### CsRbBrCl (P4mm) and the share of Br replaced by I needed for a target lattice parameter c

To find where the lattice parameter c of CsRbBrCl (P4mm) comes to 8.31 Å, within 0.02 Å, we vary the share of Br replaced by I and calculate each setting with PBEsol in ABINIT 10.8.3. Only the settings 0, 33.3, 66.7 and 100 % are available for calculation.

Starting at 66.7 %, we get 8.40 Å. Too high. To find the direction, we add a run at 100 % and obtain 8.49 Å. A straight line through the last two runs reaches the target at about 33 %. The nearest available setting is 33.3 %, and it gives 8.31 Å. The value of 8.31 Å at 33.3 % meets the target, so we stop here, after three runs.

The table below lists every run described above, in the order we carried them out.

| share replaced (%) | c (Å) |
|---|---|
| 66.7 | 8.40 |
| 100 | 8.49 |
| 33.3 | 8.31 |